Among 11 crystals that contain tellurium, I looked for one with a band gap of 1.511 eV (within 0.100 eV), calculating the candidates one after another with GLLB-SC in GPAW. The geometries used here come from an earlier relaxation with PBEsol. The mean atomic mass, known beforehand for all candidates, is given in the table below.

\begin{tabular}{lrr}
\hline
candidate & structure & mean atomic mass (u) \\
\hline
Cd4Te3Se & Cc & 113.9 \\
MgCdTe2 & I-42d & 98.0 \\
ZnCdTe2 & R3m & 108.2 \\
Cd3PbTe2Se2 & Cm & 119.7 \\
BiSbTe3 & C2 & 142.7 \\
Zn6Te2SeS3 & Pmm2 & 68.6 \\
GeSnTe2 & Cm & 111.6 \\
Zn4Be2TeSe3S2 & Cm & 59.0 \\
Na2Ga2Te3Se & Fmm2 & 80.9 \\
CaTe & rock salt & 83.8 \\
Cd7HgTe8 & Cm & 125.5 \\
\hline
\end{tabular}

Since earlier results for crystals that contain tellurium show that a higher mean atomic mass mostly comes with a smaller band gap, that relation is used to decide which candidate to try.

1. The search begins with MgCdTe2, for which the band gap is 2.921 eV.
2. As the result lies above the target, the search continues with BiSbTe3, where the mean atomic mass is higher at 142.7 u, and obtains 0.346 eV.
3. A straight line through the last two results puts the target at a mean atomic mass of about 122.5 u. Of the remaining candidates, Cd3PbTe2Se2 comes closest at 119.7 u, and it gives 1.568 eV.

This is the one we were after, which ends the search after three runs.